MoAs (Pnma): finding the biaxial strain in the (001) plane that gives the wanted density

This search looks for the biaxial strain in the (001) plane giving MoAs (Pnma) a density of 8.780 g/cm³, with a tolerance of 0.020 g/cm³. Each run is an r2SCAN calculation in the unnamed plane-wave code. Only -2, -1, 0, +1 and +2 % are on offer as run settings.

Starting at −2 %, the result is 8.930 g/cm³.

Current result too high. Physically, stretching a crystal usually lowers its density. That points towards 0 %, which returns 8.724 g/cm³.

Drawing a straight line through the last two points puts the target near −0.5 %. We run the nearest available setting, −1 %, and get 8.825 g/cm³.

Neither −1 % nor 0 % is close enough, although 8.780 g/cm³ lies between their results and no setting exists in between. The nearer of the two is −1 %, at 8.825 g/cm³. A linear estimate gives roughly −0.6 % for the target.